For Fe (bcc), the question is which biaxial strain in the (001) plane gives a density of 8.31 g/cm³ within 0.01 g/cm³. Each run is a revTPSS calculation in VASP 6.6.1. Calculations are available only at 0, +1, +2 and +3 %.

First run: 0 %, giving 8.47 g/cm³. The current result is too high, and stretching a crystal usually lowers its density. The search therefore moves to +2 %. This gives 8.31 g/cm³. The result lies within the tolerance, and the search stops here.